Which biaxial strain in the (001) plane brings the band gap of ScAl2GaN4 (P-42m) to a set value?

We look for the biaxial strain in the (001) plane that brings the band gap of ScAl2GaN4 (P-42m) to 3.504 eV, with a tolerance of 0.007 eV. Each run uses r2SCAN in GPAW 26.7.0. You start from structures that were already relaxed with PBEsol. For this task, you pick your runs from -1.6, -0.8, 0, +0.8 and +1.6 % and from nothing else.

At 0 %, the first calculation yields 3.580 eV. This lies too high. To learn which way the value moves, a second run at -1.6 % follows, giving 3.643 eV. A linear estimate from the last two runs points to about +1.93 %. You take the closest setting, +1.6 %, and get 3.507 eV. The value is within the tolerance, and the search ends after three runs.